A crystal with a chosen Fermi velocity, picked from crystals that contain gold

This entry searches 10 crystals that contain gold for one with a Fermi velocity of 8.10 ×10⁵ m/s, within 0.20 ×10⁵ m/s. Candidates are calculated one by one with PBEsol+SOC in FLEUR MaX-R8.1. Structures were relaxed with PBEsol before these calculations.

The table lists the mean atomic mass of all candidates, known beforehand.

| candidate | mean atomic mass (u) |
|---|---|
| LuYAuOs (F-43m) | 162.8 |
| ZnAu3 (Cu3Au type) | 164.1 |
| AuPt (P4/mmm) | 196.0 |
| InAg2Au (P-3m1) | 131.9 |
| CdAg2Au (P-3m1) | 131.3 |
| LiAu (CsCl type) | 102.0 |
| InAuO (P4/mmm) | 109.3 |
| Al2Au (antifluorite) | 83.6 |
| Ag2AuSn (P-3m1) | 132.9 |
| Ag2AuSb (P-3m1) | 133.6 |

For crystals that contain gold, earlier results indicate that the Fermi velocity is mostly lower where the mean atomic mass is higher. The search uses this to decide which candidate to try. The first candidate is CdAg2Au. Its Fermi velocity is 11.21 ×10⁵ m/s. That is too high. So the next candidate has a higher mean atomic mass: ZnAu3, with 164.1 u. It gives 9.32 ×10⁵ m/s. A linear estimate from the last two results gives a mean atomic mass of about 185.3 u. The nearest candidate left is AuPt (196.0 u). Result: 5.13 ×10⁵ m/s. The search ended without a match after three runs. The results so far and the search rule place the wanted mean atomic mass between 164.1 u and 196.0 u. None of the untried candidates falls in that range. The closest result was that of ZnAu3, with 9.32 ×10⁵ m/s.